Aim: a crystal among 11 crystals of space group Cm with a minimum direct gap of 1.14 eV, within 0.10 eV. Method: AM05 in VASP, one candidate at a time. Before these calculations, I had relaxed the crystal structures with PBE.

The table lists the known mean atomic mass of each candidate.

```
candidate  mean atomic mass (u)
Ge2TeS                    76.23
Ga2SiGeO7                 32.01
AlIn5P6                   65.58
Al2SiGeO7                 24.24
ZrHfGe2O8                 45.25
Al5GaAs6                  54.51
AlB5P6                    22.24
La2SiGeO7                 44.59
Al2GaAs2P                 50.75
TaVO5                     44.56
HfTiGe2O8                 41.63
```

Among crystals of space group Cm, a higher mean atomic mass has mostly gone with a smaller minimum direct gap in earlier results. I let this guide my choice.

Run 1: ZrHfGe2O8, with a minimum direct gap of 3.74 eV.

Too high. The next candidate has a higher mean atomic mass: Ge2TeS (76.23 u). The result is 0.69 eV.

From a straight line through the previous two points, I expect the target at a mean atomic mass of roughly 71.66 u. I calculate AlIn5P6 (65.58 u), the nearest one left, and obtain 0.82 eV.

Since the result falls short of the target, I choose Al5GaAs6, with a lower mean atomic mass of 54.51 u. It yields 1.08 eV.

The result is close enough to 1.14 eV, so this crystal is my answer.